We want the biaxial strain in the (010) plane at which the maximum zone-centre phonon frequency without LO shift of Li2GeO3 (Cmc2_1) comes to 768.19 cm⁻¹, give or take 0.40 cm⁻¹, and we are finding it with PBE in the unnamed plane-wave code. Runs are only possible at -0.5, 0, +0.5 and +1 %.

We started at 0 % and got 765.27 cm⁻¹. This falls short of the target, and a single run gives no direction, so we added a run at +0.5 %. The result is 762.40 cm⁻¹.

A linear estimate from the last two runs points to about −0.51 %. The nearest available setting is −0.5 %, and it gives 768.00 cm⁻¹. At −0.5 % we get 768.00 cm⁻¹, close enough to 768.19 cm⁻¹, and the search ends after three runs.